Which of 11 crystals that contain lead has a density of states near the Fermi level of 0.52 states/eV per atom, within 0.02 states/eV per atom? To find out, we calculate the density of states near the Fermi level of one candidate after another with WC in GPAW 26.7.0. Structural relaxation had been done separately, with PBE, prior to the calculations reported here. The following table lists the candidates together with their known mean atomic mass.

| candidate | mean atomic mass (u) |
|---|---|
| Ti2Pb2P3Cl3 (P-6m2) | 71 |
| ZnPbTe2 (R-3m) | 132 |
| CdPbH4 (P4/mmm) | 54 |
| ZnPb3Te2S2 (P4/mmm) | 126 |
| BaNi2GePb (I4mm) | 107 |
| PbBi (P4/mmm) | 208 |
| CdPbS2 (P4/mmm) | 96 |
| BePbS2 (P4/mmm) | 70 |
| ZnPbAsP (R3m) | 95 |
| PbBi (R-3m) | 208 |
| CoAg2Pb (Heusler) | 120 |

In earlier results for crystals that contain lead, crystals with a higher mean atomic mass were mostly found to have a higher density of states near the Fermi level. This is taken into account when selecting the next candidate.

For BePbS2, the first crystal calculated, the result is 0.18 states/eV per atom. Since the value is too low, the next candidate is ZnPbTe2, with a higher mean atomic mass of 132 u. Its result is 0.19 states/eV per atom. To bring the value up, we go to a higher mean atomic mass. The candidate PbBi (P4/mmm), at 208 u, gives 0.53 states/eV per atom. Since this is within the tolerance of the target, no further crystals need to be examined.